**Adjusting the strain along [111] under uniaxial stress to reach a set volume per atom in BaSrTi2O6 (Fm-3m)**

The aim was to find the strain along [111] under uniaxial stress for which BaSrTi2O6 (Fm-3m) has a volume per atom of 12.405 Å³, to a tolerance of 0.009 Å³. Calculations were carried out with rigid-ion Morse in LAMMPS. Runs are available at -0.75, 0, +0.75 and +1.5 % and at no other settings.

An initial calculation at 0 % returned 12.463 Å³. It is known that stretching a crystal usually gives it more volume. With the current value too high, the search moved to -0.75 %, where the result was 12.405 Å³. With this value inside the tolerance, the search was concluded.